We had 9 crystals of space group P-43m and wanted one with a shear modulus of 37.78 GPa, give or take 2.00 GPa. Each candidate took its own SevenNet-l3i5 calculation in SevenNet 0.13.0, one after the other.

Earlier calculations had already given us the volume per atom of all the candidates. They are listed here.

| candidate | volume per atom (Å³) |
|---|---|
| In4P3N | 23.1 |
| GeSn4C3 | 19.0 |
| Cd4TeSe3 | 31.4 |
| Si4GeC3 | 12.9 |
| CdPtPb | 24.8 |
| TiAl3N4 | 11.2 |
| Si4Ge3C | 18.7 |
| MnCoS | 13.0 |
| V4Co4SiGe3 | 14.0 |

Earlier work on crystals of space group P-43m had shown that a larger volume per atom mostly meant a lower shear modulus, so we chose accordingly.

We picked In4P3N to start with, and it came out at 27.28 GPa. That was too low, so the next crystal had a smaller volume per atom. It was Si4Ge3C, with 18.7 Å³, and it gave 37.17 GPa. That matched the target of 37.78 GPa, and the search ended after two runs.